**Picking from crystals that contain hydrogen by density**

Candidates are 11 crystals that contain hydrogen. Want density at 15.02 g/cm³, within 0.20 g/cm³. PBE in VASP 6.6.1, one at a time. Table of candidates with their known mean atomic mass:

| candidate | mean atomic mass (u) |
|---|---|
| Ta3H2 (R-3c) | 109 |
| Al2H (P6/mmm) | 18 |
| BaRhH6 (Fm-3m) | 31 |
| K3TaH6 (Fm-3m) | 30 |
| MoH3 (Pm-3n) | 25 |
| LiTmH4 (Cmmm) | 30 |
| CaH (rock salt) | 21 |
| BeHF (P4/nmm) | 10 |
| ZrH (P6/mmm) | 46 |
| Sn2H3Br (P3m1) | 53 |
| BeH3 (Cu3Au type) | 3 |

For crystals that contain hydrogen, a higher mean atomic mass mostly goes with a higher density. That is from earlier results. We use it to pick the next candidate.

First candidate: ZrH. Density: 4.76 g/cm³.

Under target, so higher mean atomic mass next. Candidate Ta3H2, mean atomic mass 109 u. Result: 15.15 g/cm³.

So this crystal meets the target of 15.02 g/cm³. Search finished after two runs.